### Volume per atom of Co3NiSi8 (Cmmm) and the biaxial strain in the (001) plane required for a given value

The volume per atom of Co3NiSi8 (Cmmm) is to be brought to 12.517 Å³, within 0.020 Å³, by adjusting the biaxial strain in the (001) plane. Each run is an r2SCAN calculation in VASP. Calculations are available at the following settings only: -2.4, -1.6, -0.8 and 0 %.

Starting at 0 %, one obtains 12.560 Å³.

Given that stretching a crystal usually gives it more volume, a value that is too high points towards -0.8 %. The run at that setting gives 12.444 Å³. The target of 12.517 Å³ lies between the results for -0.8 % and 0 %, which are neighbouring settings, but neither falls within the tolerance. The closer of the two is 0 %, at 12.560 Å³. A linear interpolation between them reaches the target at about -0.30 %.